Using PBEsol in VASP, we look for the biaxial strain in the (010) plane that brings the density of Li3PO4 (Pnma) to 2.392 g/cm³, within 0.004 g/cm³. The set of allowed settings is limited to 0, +1, +2 and +3 %.

As a starting point, we take +1 %. The result is 2.418 g/cm³. At this point the value is too high. It is known that stretching a crystal usually lowers its density, so the search moves to +2 %. The result there is 2.390 g/cm³. This is within the tolerance, so the search ends after two runs.